The question is which of 13 crystals of four elements has a band gap of 3.446 eV, within 0.100 eV. I calculated candidates one at a time using PBEsol in VASP.

From earlier calculations I have the mean nearest-neighbour distance for every candidate:

| candidate | structure | mean nearest-neighbour distance (Å) |
|---|---|---|
| Ti4Co4NiRu | P4/mmm | 2.50 |
| Al2GaSbP2 | Cm | 2.41 |
| InNi2CuBi | P3m1 | 2.53 |
| AlCuPtRh | F-43m | 2.61 |
| Al2GaBN4 | Cm | 1.74 |
| Zn4Hg4Se3S5 | Cm | 2.40 |
| ZrHfMo2N4 | Pmm2 | 2.17 |
| ScAlCd4O7 | P6_3/mmc | 2.08 |
| Zn4HgSeS4 | R3m | 2.35 |
| Mg3ZnSeS3 | Pm | 2.40 |
| Al7InSb7As | Cm | 2.62 |
| CsKNb2O6 | R3m | 2.07 |
| BaHf2SnO6 | Pmm2 | 2.15 |

Among crystals of four elements, a larger mean nearest-neighbour distance has mostly gone with a smaller band gap in earlier results, so I let that guide which candidate to try. I began with ZrHfMo2N4 and got 0.000 eV. That is too low, so next is a crystal with a smaller mean nearest-neighbour distance: Al2GaBN4, with 1.74 Å. It gives 3.389 eV. That is close enough to 3.446 eV, so the search ends with this crystal.